Finding the strain along [001] under uniaxial stress that gives Ge2Se3S (C2) the transverse strain I want

Which strain along [001] under uniaxial stress brings the transverse strain of Ge2Se3S (C2) to -0.261 %, within 0.030 %, can be answered with PBE calculations in CP2K, and that is what was done here. Runs are only possible at -1.6, -0.8, +0.8 and +1.6 %, so the answer has to come from one of those settings.

The search begins at +0.8 %, which gives -0.122 %. At this point the result is too high. We know that a crystal that is stretched in one direction usually shrinks across it, so the search moves to +1.6 %, and that run gives -0.244 %. That meets the target: at +1.6 % the value is -0.244 %, after two runs in total.